## Finding the strain along [111] under uniaxial stress that gives AlIn3P4 (P-43m) a chosen mean nearest-neighbour distance

I wanted to know at which strain along [111] under uniaxial stress the mean nearest-neighbour distance of AlIn3P4 (P-43m) reaches 2.4295 Å, within 0.0010 Å. I answered this with calculations using PBEsol in the unnamed code. Only the settings -3, -2, -1 and 0 % are open to calculation here.

My first run was at 0 %, and the result is 2.4445 Å.

So far the value is too high. Since stretching a crystal usually moves its atoms apart, I moved to −2 %, which gives 2.4300 Å. With this result the search is finished, after two runs in total.